For ScAlN2 (C2/m), the biaxial strain in the (001) plane required for a band gap of 0.58 eV within 0.01 eV is located by successive LDA runs in CP2K. Calculations are available only at the following settings: 0, +1, +2 and +3 %.

The first setting, +3 %, yields 0.49 eV. An extreme setting was tried first. Its result was too low, which leaves only the settings on one side of it. Of these, +2 % is run next and gives 0.52 eV. The linear estimate is 0.0 %. The nearest setting, 0 %, is calculated next and gives 0.58 eV. This agrees with the target within the tolerance. The search ends after three runs.